For InSb (rock salt), the task is to tune the share of In replaced by Ga until the volume per atom is 27.6 Å³ to within 0.2 Å³. The calculations were done with r2SCAN in VASP 6.6.1. Only 0, 25, 50, 75 and 100 % are available as settings for the runs, so intermediate values can't be checked directly.

First run: 0 %, giving 28.2 Å³. That first value was too high, and because it came from the setting at the edge of the range, there's just one direction left to try. 50 % came next and gave 26.1 Å³.

Drawing a straight line through the last two results puts the target at roughly 14 %. The closest available setting, 25 %, gives 27.2 Å³. That's where the search stops, with no setting inside the tolerance. The target, 27.6 Å³, lies between what 0 % and 25 % give, and those two are neighbours. 25 % is the closer of the pair at 27.2 Å³, and linear interpolation puts the crossing near 15 %.